Using SIESTA 5.4.2 with PBE, candidates from 8 crystals that contain lead are calculated one by one until one has a Fermi velocity of 3.946 ×10⁵ m/s within 0.200 ×10⁵ m/s.

Listed below is the mean nearest-neighbour distance for each candidate, taken from earlier calculations.

| candidate | structure | mean nearest-neighbour distance (Å) |
|---|---|---|
| NaPbO2 | P4/mmm | 2.320 |
| BaPtPb | P-6m2 | 3.089 |
| TiPbN2 | R-3m | 2.272 |
| ZnPbAsP | R3m | 2.542 |
| CdAg2Pb | Pmm2 | 3.019 |
| PtPb | NiAs type | 2.832 |
| MnCoNiPb | F-43m | 2.684 |
| AlPb | R-3m | 3.275 |

For crystals that contain lead, a larger mean nearest-neighbour distance has mostly gone with a higher Fermi velocity in earlier results. The choice is guided by that. A first calculation, for PtPb, returns 7.459 ×10⁵ m/s. Since the result exceeds the target, NaPbO2 follows, with a smaller mean nearest-neighbour distance of 2.320 Å, and yields 6.949 ×10⁵ m/s. Too high. Turning to a smaller mean nearest-neighbour distance, the next candidate is TiPbN2 (2.272 Å), which gives 2.963 ×10⁵ m/s. Search closed without a match. Based on the results so far and the rule guiding the search, the wanted crystal should have a mean nearest-neighbour distance between 2.272 Å and 2.320 Å, but no untried candidate falls in that range. The closest result was that of TiPbN2, at 2.963 ×10⁵ m/s.